I looked for a minimum direct gap of 0.66 eV, within 0.07 eV, among 12 films with (010) faces. Each candidate was calculated in turn, using PBE in VASP 6.6.1. The table lists the mean nearest-neighbour distance of every candidate. These values come from earlier calculations.

| candidate | crystal structure | film | mean nearest-neighbour distance (Å) |
|---|---|---|---|
| Sc3In2N5(010) | Immm | 9.2 Å | 2.24 |
| Al2GaP3(010) | Cc | 11.7 Å | 2.36 |
| Zn2SeS(010) | Pmc2_1 | 6.8 Å | 2.37 |
| ScAl2GaN4(010) | Cm | 4.9 Å | 1.87 |
| Ga3SbAs2(010) | Imm2 | 18.8 Å | 2.52 |
| In3AsPN(010) | Cm | 6.1 Å | 2.31 |
| InCuSeS(010) | Cc | 8.1 Å | 2.36 |
| AlB2N3(010) | Cm | 6.6 Å | 1.53 |
| Ca2BrF3(010) | – | 8 Å, Br at the surface | 2.37 |
| Al2GaAs2P(010) | Imm2 | 6.0 Å | 2.42 |
| KSb2(010) | C2/m | 8.4 Å | 3.08 |
| Sb2Te2Se(010) | Pm | 14.7 Å | 2.83 |

For films with (010) faces, earlier results show a clear trend. A larger mean nearest-neighbour distance usually means a smaller minimum direct gap. So I picked candidates with that in mind.

First up was Sb2Te2Se(010). The result was 0.45 eV. The value was too low, so the next candidate needed a smaller mean nearest-neighbour distance. Al2GaAs2P(010) has 2.42 Å. Its result was 0.70 eV. This one fits, so I stopped here.